## Required strain along [010] under uniaxial stress for a target volume per atom in Si7Ge3Sn4 (Imm2)

This memo tracks a search on Si7Ge3Sn4 (Imm2). The strain along [010] under uniaxial stress is varied until the volume per atom is 25.30 Å³ within 0.01 Å³. All runs use GFN1-xTB in tblite 0.8.0. Runs are possible at 0, +0.5, +1 and +1.5 % only.

Start at 0 %. Result: 25.19 Å³. The last result was too low. The next step follows because stretching a crystal usually gives it more volume. It is +1 %, which gives 25.26 Å³. A linear estimate puts the target near +1.57 %. The run at +1.5 %, the nearest available, gives 25.30 Å³. This is within the tolerance. The search ends after three runs.

All runs are listed below in the order they were made.

| strain (%) | volume per atom (Å³) |
|---|---|
| 0 | 25.19 |
| 1 | 25.26 |
| 1.5 | 25.30 |